Here is the question. At which biaxial strain in its plane does the mean nearest-neighbour distance of YInTe2Cl2 (single layer) reach 2.6891 Å, within 0.0010 Å? We answer it with PBE calculations in VASP. There are runs at 0, +1.2, +2.4 and +4.8 %. Those are the only settings we can use.

We start at 0 %. The result is 2.6831 Å. Right now we are too low. From physics, stretching a crystal usually moves its atoms apart. So the next run should use +2.4 %. That run gives 2.6960 Å.

The last two runs define a straight line. That line reaches the target around +1.1 %. So we go to +1.2 %, which gives 2.6892 Å. This meets the target 2.6891 Å within the tolerance. No more runs are needed.